The task is to find, among 9 crystals that contain potassium, one with a band gap of 6.42 eV to within 0.20 eV. I run PW91 in Elk for one candidate after another. For the structures, I used the result of a relaxation with PBEsol done before these runs.

The mean atomic mass of all candidates is known beforehand. It is given in the following table.

```
candidate                 mean atomic mass (u)
KNbO3 (cubic perovskite)                  36.0
KYSe2 (R-3m)                              71.5
KNbO3 (Amm2)                              36.0
CsKMg2F6 (Fm-3m)                          33.5
KF (rock salt)                            29.0
KYS2 (R-3m)                               48.0
KMgF3 (cubic perovskite)                  24.1
KTaO3 (cubic perovskite)                  53.6
KNbO3 (P4mm)                              36.0
```

For crystals that contain potassium, earlier results link a higher mean atomic mass to a lower value of band gap in most cases. I pick candidates with this in mind.

My first run is for KNbO3 (Amm2), and the result is 1.98 eV. Since this falls short, the next candidate should have a lower mean atomic mass. I choose KMgF3, at 24.1 u, and get 7.36 eV. Drawing a straight line through the last two points, I expect the target near a mean atomic mass of 26.2 u. I take KF, at 29.0 u the nearest one left, and get 6.34 eV. This is the crystal I was looking for, so the search ends here.